I want to find the biaxial strain in the (001) plane at which Sc2Al3InN6 (Amm2) has a volume per atom of 9.90 Å³, within 0.02 Å³. For this I use PET-OMAD-S in UPET. Runs are possible at -2, -1, 0, +1 and +2 %, and at no other settings.

Starting at 0 %, I find 10.12 Å³. Since the value is too high and stretching a crystal usually gives it more volume, I shift to -1 %. The result there is 10.01 Å³. If the value changed linearly, the target would be reached at about -2.0 %. The closest available setting is -2 %. It gives 9.91 Å³. The result lies within the tolerance of the target, so I am done after three runs.